Problem: which of 11 crystals of three elements has a density of 11.638 g/cm³, within 0.200 g/cm³? The density is calculated with CHGNet 0.3.0 in the chgnet package, one candidate at a time.

Already available for every candidate is its mean atomic mass:

| candidate | structure | mean atomic mass (u) |
|---|---|---|
| ZrCoBi | half-Heusler | 119.7 |
| TiCoSi | P-62m | 45.0 |
| Hf3SnO8 | Cmmm | 65.2 |
| SiGe3O8 | C2/m | 31.2 |
| K2ReBr6 | Fm-3m | 82.6 |
| GdTaO4 | P2/c | 67.0 |
| HfTiO4 | Pmn2_1 | 48.4 |
| HfTi3O8 | P2/m | 37.5 |
| W2MoO9 | P-3m1 | 50.6 |
| Ta5SbAs3 | Cm | 139.0 |
| LaNbO4 | I4_1/a | 49.3 |

Since earlier results for crystals of three elements mostly pair a higher mean atomic mass with a higher density, this trend directs the search.

For TiCoSi, the first candidate, the calculation gives 5.699 g/cm³. The result lies below the target, so ZrCoBi, whose mean atomic mass is higher at 119.7 u, is tried. It gives 9.750 g/cm³. That is too low, so a crystal with a higher mean atomic mass comes next: Ta5SbAs3, with a mean atomic mass of 139.0 u. It gives 11.774 g/cm³. Here the crystal meets the target of 11.638 g/cm³, and no further candidates need checking.